Task: find the pressure at which the lattice parameter a of Ga2InP3 (Imm2) reaches 3.8549 Å, within 0.0050 Å. Calculations use LDA in CP2K 2026.2. Calculations are restricted to the settings 0, 2, 4 and 8 GPa.

The first run, at 0 GPa, gives 3.9118 Å. Status: the value is too high. It is known that pressure usually shortens the lattice parameters. Setting 2 GPa lies on the side this indicates, and its result is 3.8809 Å. A straight line through the last two runs reaches the target at about 3.7 GPa. The nearest available setting, 4 GPa, gives 3.8529 Å. This is within tolerance of the target, and the search ends.